Finding the strain along [11-20] under uniaxial stress that gives TaSi3C4 (P3m1) a target volume per atom

The target here is a volume per atom of 11.329 Å³ for TaSi3C4 (P3m1), accepted within 0.020 Å³. Runs at different values of the strain along [11-20] under uniaxial stress are calculated with PBE in VASP until one meets it. No run can be made at settings other than -3, -1.5, 0, +1.5 and +3 %.

The search starts at 0 %, where the result is 11.428 Å³. A result that is too high can be corrected with a known relation, namely that stretching a crystal usually gives it more volume. Following it, the search continues at −1.5 %, which gives 11.316 Å³. This result is within the tolerance, so the search ends here. If the results are interpolated, the setting for exactly 11.329 Å³ comes out at about −1.33 %.